### Determination of the pressure at which W3MoSi8 (C2/m) attains a target lattice parameter b

It was to be determined at which pressure the lattice parameter b of W3MoSi8 (C2/m) comes to 3.2000 Å within 0.0020 Å. Calculations were performed with VASP 6.6.1 at the optB88-vdW level. Only the settings 0, 2, 4 and 8 GPa can be used for the runs.

Initially, 0 GPa was used, and 3.2400 Å was obtained. So far the result is too high. It is known that pressure usually shortens the lattice parameters. Accordingly, 4 GPa is chosen as the next setting, and 3.2185 Å is obtained. The last two results, joined by a straight line, place the target at about 7.4 GPa. At 8 GPa, the nearest setting available, 3.1989 Å was obtained. The target of 3.2000 Å is thus met within the tolerance, and the search is ended after three runs.